Which of these 9 films with (100) faces has an ionisation energy of 6.07 eV, within 0.06 eV? We calculate the ionisation energy one candidate at a time with HSE06 in the unnamed plane-wave code. We already have the band gap for all candidates from earlier work, as follows.

```
candidate,crystal structure,film,band gap (eV)
SrS3(100),Aea2,13.5 Å,2.194
ZnHgSe2(100),Pna2_1,10.7 Å,1.671
Zn4BeTe2Se3(100),Imm2,4.0 Å,2.975
Zn2GaNO2(100),Cmc2_1,4.8 Å,3.008
TeO2(100),P4_12_12,7.3 Å,4.248
Mg2SbN3(100),Cmc2_1,15.4 Å,2.744
ScHfTaO6(100),P4_2nm,7.2 Å,5.057
AgSbS(100),Pnma,12.3 Å,0.969
Ba2ZrO4(100),I4/mmm,6.3 Å,3.306
```

We lean on earlier results for films with (100) faces, in which a larger band gap mostly goes together with a higher ionisation energy.

1. We began with AgSbS(100), whose ionisation energy comes out at 5.16 eV.
2. To bring the value up to the target, we chose a crystal with a larger band gap, namely ZnHgSe2(100) at 1.671 eV. The result is 6.04 eV.

This crystal meets the target of 6.07 eV, which completes the search.